**Screening crystals of space group I-4m2 that contain arsenic by density of states near the Fermi level**

We searched 9 crystals of space group I-4m2 that contain arsenic for a density of states near the Fermi level of 0.600 states/eV per atom (tolerance 0.020 states/eV per atom), calculating one candidate after another with PBE in CP2K.

Each candidate's mean atomic mass, already known, is given below.

```
candidate	mean atomic mass (u)
In3AsN2	74.6
CaFeCoAs2	60.9
BaNiCuAs2	81.9
GeAs2Te2S2	77.4
Al2GaAsN2	37.8
BaFeCoAs2	80.4
RbRuMoAs2	86.5
BaCuRuAs2	90.4
GaSb2As2P	82.3
```

Among earlier results for crystals of space group I-4m2 that contain arsenic, those with a higher mean atomic mass mostly have a higher density of states near the Fermi level, which guides the choice here.

1. We began with GaSb2As2P, which gives 0.347 states/eV per atom.
2. The result is below the target, so we moved to BaCuRuAs2, whose mean atomic mass is higher at 90.4 u. It gives 0.738 states/eV per atom.
3. From the last two runs, a linear estimate points to a mean atomic mass of about 87.5 u. RbRuMoAs2, with 86.5 u, is closest among the rest and yields 0.597 states/eV per atom.

So RbRuMoAs2 is the answer, at 0.597 states/eV per atom, found in three runs.